This experiment determines, with PBEsol in VASP, the share of Mg replaced by Al at which Mg (hcp) has a mean nearest-neighbour distance within 0.020 Å of 2.818 Å. Calculations can be carried out at the following settings only: 0, 25, 50, 75 and 100 %.

First setting: 25 %. Result: 3.041 Å. With the result above the target and only one point available, a probe at 75 % follows and yields 2.864 Å. Not far enough yet. The next setting, 100 %, lies further in the same direction and returns 2.817 Å. This is within the tolerance, and the search ends. An interpolation between runs places the exact value of 2.818 Å at about 99.5 %.